Selection of crystals of space group R3m that contain nitrogen by elastic constant C11

The search looked for an elastic constant C11 of 363 GPa, within 10 GPa, among 9 crystals of space group R3m that contain nitrogen. Each candidate was calculated in turn in UPET 0.3.1 at the PET-MAD-S 1.6 level. The formation energy of each candidate, known from earlier calculations, was as follows.

<table>
<tr><th>candidate</th><th>formation energy (eV/atom)</th></tr>
<tr><td>CaSnNCl</td><td>−1.17</td></tr>
<tr><td>Al3Ga2As3N2</td><td>−0.41</td></tr>
<tr><td>YSc2AlN4</td><td>−1.86</td></tr>
<tr><td>NaAsNCl</td><td>−0.39</td></tr>
<tr><td>ZrTaNb2N4</td><td>−1.32</td></tr>
<tr><td>AlSbPN</td><td>−0.01</td></tr>
<tr><td>Ti4TaC2N3</td><td>−1.52</td></tr>
<tr><td>AlInB2N4</td><td>−0.51</td></tr>
<tr><td>ZnSiN2</td><td>−0.69</td></tr>
</table>

The choice of candidates followed earlier results for crystals of space group R3m that contain nitrogen, in which a higher formation energy mostly came with a lower elastic constant C11.

AlInB2N4 was calculated first. Its elastic constant C11 was 233 GPa.

The value lay below the target, so CaSnNCl, with a lower formation energy (−1.17 eV/atom), followed. It gave 90 GPa.

The result for CaSnNCl moved away from the target, against the rule of thumb, so the formation energy was not all that counted. Since the value fell short of the target, the next candidate was YSc2AlN4, with a lower formation energy of −1.86 eV/atom. Its result was 373 GPa.

As this crystal met the target of 363 GPa, it was taken as the result of the search.